The question considered here is which of 9 crystals that contain germanium reaches a band gap of 0.58 eV to within 0.07 eV. Calculations in VASP with r2SCAN+SOC address it, candidate by candidate. Previous calculations have established the volume per atom of each candidate. The table below presents these values.

| candidate | structure | volume per atom (Å³) |
|---|---|---|
| SiGe | wurtzite | 21.4 |
| SiGeSn2 | P-4m2 | 28.0 |
| SiGe | zinc blende | 21.4 |
| GePb | zinc blende | 32.2 |
| Ge3As4 | P-43m | 23.3 |
| GeSn | zinc blende | 28.8 |
| TiGeO3 | P4mm | 12.6 |
| TiPtGe | half-Heusler | 17.5 |
| GeSiC2 | P-4m2 | 11.2 |

The choice of candidates draws on earlier results for crystals that contain germanium, which indicate that a larger volume per atom mostly goes together with a smaller band gap. Starting with SiGeSn2, the calculated band gap is 0.17 eV. This value is too low, so a crystal with a smaller volume per atom is considered next: Ge3As4, whose volume per atom is 23.3 Å³. It gives 0.37 eV. A linear estimate from the last two results puts the target near a volume per atom of 18.4 Å³. The closest remaining candidate is TiPtGe (17.5 Å³), which yields 0.96 eV. The result is above the target, which points to a crystal with a larger volume per atom. For SiGe (wurtzite), with a volume per atom of 21.4 Å³, the value obtained is 0.61 eV. As this value is within the tolerance of the target, the search is concluded, and this crystal is the one sought.